The task is to find, among 10 crystals of space group P-62m, one whose density of states near the Fermi level is 0.914 states/eV per atom to within 0.030 states/eV per atom. Each candidate is calculated separately with PW91 in SIESTA. For all candidates, the mean atomic mass is known in advance:

```
candidate  mean atomic mass (u)
Ti2P                       42.2
Ni2P                       49.5
TaN                        97.5
Mn2P                       46.9
Ni6Si2C                    46.7
GaNi6Si2                   53.1
Pt2Si                     139.4
NbN                        53.5
Ni6Si2B                    46.6
MoN                        55.0
```

In crystals of space group P-62m, as earlier results show, the density of states near the Fermi level is mostly lower where the mean atomic mass is higher. This points to which candidate to take.

For the first candidate, TaN, the calculation gives 0.100 states/eV per atom.

The result is below the target. We therefore turn to a crystal with a lower mean atomic mass, namely Ti2P (42.2 u), and obtain 0.887 states/eV per atom.

The search is therefore complete after two runs, and this crystal is the answer.